This search runs through 12 crystals of three elements to find a maximum zone-centre phonon frequency without LO shift of 145 cm⁻¹, allowing 10 cm⁻¹. Calculations with PBEsol+D3 in SIESTA are done for one crystal at a time. For each candidate, the mean nearest-neighbour distance is already available from previous calculations.

| candidate | structure | mean nearest-neighbour distance (Å) |
|---|---|---|
| ZnGeBr6 | R3 | 2.5324 |
| CsNa2Bi | Heusler | 3.4948 |
| LaAlS3 | R-3c | 2.4760 |
| LiNO2 | Imm2 | 1.5096 |
| Cd4TeS3 | P3m1 | 2.5244 |
| GaIn2As3 | I-4m2 | 2.5577 |
| KPbF3 | cubic perovskite | 2.5625 |
| ZnCdTe2 | R3m | 2.6753 |
| Hg4TeSe3 | P-43m | 2.6611 |
| Al2TeSe | R3m | 2.5512 |
| In2BiSb | R3m | 2.8415 |
| BaClF | P4/nmm | 2.7958 |

For crystals of three elements, earlier results indicate that the maximum zone-centre phonon frequency without LO shift is mostly lower where the mean nearest-neighbour distance is larger. This serves as a guide.

For the first candidate, LaAlS3, the calculated maximum zone-centre phonon frequency without LO shift is 404 cm⁻¹.

The result exceeds the target. The next candidate should have a larger mean nearest-neighbour distance, and BaClF, at 2.7958 Å, is chosen. It yields 287 cm⁻¹.

The value lies above the target. Next comes In2BiSb, which has a larger mean nearest-neighbour distance, namely 2.8415 Å, and gives 177 cm⁻¹.

To bring the value down, a candidate with a larger mean nearest-neighbour distance is taken: CsNa2Bi, at 3.4948 Å. The result is 151 cm⁻¹.

The search is complete. This crystal is the one that was looked for.